Which of 8 crystals of space group Cmcm that contain boron has a density of states near the Fermi level of 0.27 states/eV per atom, within 0.01 states/eV per atom? The density of states near the Fermi level is calculated with LDA in VASP, one candidate at a time. Known volume per atom of the candidates, from earlier calculations:

| candidate | volume per atom (Å³) |
|---|---|
| NbB | 11.1 |
| VB | 8.7 |
| Re3B | 12.1 |
| NiB | 7.7 |
| MoB | 10.0 |
| WB | 10.2 |
| TiB | 10.2 |
| HfB | 12.4 |

In earlier results for crystals of space group Cmcm that contain boron, those whose volume per atom is larger mostly have a higher density of states near the Fermi level. The selection follows this rule, restricted to crystals of space group Cmcm that contain boron.

TiB comes first and gives 0.55 states/eV per atom. This is too high, so a crystal with a smaller volume per atom is next: NiB, with 7.7 Å³. It gives 0.27 states/eV per atom. This crystal is the one that was looked for. No further candidates are checked.